The task is to find the biaxial strain in the (100) plane at which YC2 (I4/mmm) has a volume per atom of 14.164 Å³, within 0.030 Å³, using MACE-MPA-0 calculations in MACE 0.3.16. Here the choice is restricted: a run can be set up at 0, +1, +2 and +3 %, but nowhere else.

To begin with, a calculation at 0 % yields 13.965 Å³. It is well established that stretching a crystal usually gives it more volume. Given that the current value is too low, +1 % is the natural next choice, and it yields 14.178 Å³. With that, the target of 14.164 Å³ is met within the tolerance after two runs. For exactly 14.164 Å³, interpolation between the runs gives a setting of about +0.93 %.